# Screening crystals of space group Cm that contain phosphorus by transverse speed of sound

Which of 10 crystals of space group Cm that contain phosphorus has a transverse speed of sound of 3.06 km/s, within 0.05 km/s? This is found by calculations with PET-OMAD-S in UPET, one candidate at a time.

The candidates are listed below, with their known mean atomic mass.

<table>
<tr><th>candidate</th><th>mean atomic mass (u)</th></tr>
<tr><td>Ga5AsP4</td><td>54.7</td></tr>
<tr><td>Al5AsP4</td><td>33.4</td></tr>
<tr><td>Al2In4PN5</td><td>51.2</td></tr>
<tr><td>Al3Ga3Sb2P4</td><td>54.8</td></tr>
<tr><td>In5AsP4</td><td>77.3</td></tr>
<tr><td>Ga6Sb5P</td><td>88.2</td></tr>
<tr><td>Al4Ga4P7N</td><td>38.6</td></tr>
<tr><td>Ca2As5P</td><td>60.7</td></tr>
<tr><td>Al3As2P</td><td>43.6</td></tr>
<tr><td>AlIn3SbAsP2</td><td>78.8</td></tr>
</table>

Earlier results for crystals of space group Cm that contain phosphorus show that those with a higher mean atomic mass mostly have a lower transverse speed of sound. This is used to guide the choice.

The search begins with Ga5AsP4. It gives 3.16 km/s. Too high a value is found. Next comes Ca2As5P, whose mean atomic mass is higher, at 60.7 u. The result is 2.47 km/s. The target is placed at a mean atomic mass of about 55.6 u by a straight line. The nearest candidate left is Al3Ga3Sb2P4, with 54.8 u. It gives 3.08 km/s. This crystal is accordingly the one looked for, and no further crystals are examined.